# Which of the crystals that contain magnesium has the wanted effective electron mass

We look for a crystal among 11 crystals that contain magnesium with an effective electron mass of 0.254 mₑ. A result within 0.009 mₑ counts. Each candidate is calculated on its own with PBE in the unnamed plane-wave code. The table below lists the band gap of each candidate. These values come from earlier calculations.

```
candidate   structure  band gap (eV)
Mg2SiGeO6          R3           4.42
Mg5HgSe2S4         Cm           1.56
Mg4Cu4AsP3      P-43m           0.50
Mg3ZrSn2O9      P-3m1           1.41
MgAg2SiS4      Pmn2_1           1.58
Mg2AlIn3S8       R-3m           1.66
Mg2SnO4        spinel           1.94
CaMg2HgS4         R3m           1.27
Mg2ZnSi3N6       P31m           1.21
Ca2Mg4As3N         Cm           0.56
MgZn2Si3N6       P31m           0.93
```

The choice was guided by earlier results for crystals that contain magnesium. In that group, those with a larger band gap mostly have a larger effective electron mass.

Our first candidate is Mg2SiGeO6, with a calculated effective electron mass of 0.394 mₑ.

Since the result is too high, we look for a smaller band gap. Mg2SnO4 has 1.94 eV. Its result is 0.261 mₑ.

That matches the target of 0.254 mₑ within the tolerance. The search ends with this crystal.